We calculate the maximum lasting d-shell moment of 9 crystals of space group R3 one after another, with PBEsol+DMFT in w2dynamics 1.1.5 on the bands of Quantum ESPRESSO 7.5, until one lands within 0.10 μB of 0.99 μB. A prior relaxation with r2SCAN supplies the structures used here. The calculations assume a paramagnet at 600 K. The maximum instantaneous d-shell moment of each candidate is known from earlier calculations and appears below.

| candidate | max. instantaneous moment of a d shell (μB) |
|---|---|
| TaWMoN3 | 1.684 |
| Mn2FeNiO6 | 3.794 |
| TaNbH2O6 | 1.340 |
| TaWMoAs3 | 1.767 |
| PdPt3Te3Se5 | 0.770 |
| Ti2FeNiO6 | 3.834 |
| TaWMoP3 | 1.733 |
| Fe4SiGe3 | 1.801 |
| Co3IrSi4 | 1.323 |

The choice follows a trend seen in earlier results for crystals of space group R3. Those with a larger maximum instantaneous d-shell moment mostly have a larger maximum lasting d-shell moment. The search begins with TaWMoAs3, whose maximum lasting d-shell moment is 0.15 μB. Since the value is too low, we choose Fe4SiGe3, whose maximum instantaneous d-shell moment is larger at 1.801 μB. Its result is 0.68 μB. The value is too low. Next comes Mn2FeNiO6, with a larger maximum instantaneous d-shell moment of 3.794 μB, and it gives 3.76 μB. The search ends without a match. The results so far and the search rule place the wanted crystal at a maximum instantaneous d-shell moment between 1.801 μB and 3.794 μB, but no untried candidate falls in that range. The closest result is that of Fe4SiGe3, at 0.68 μB.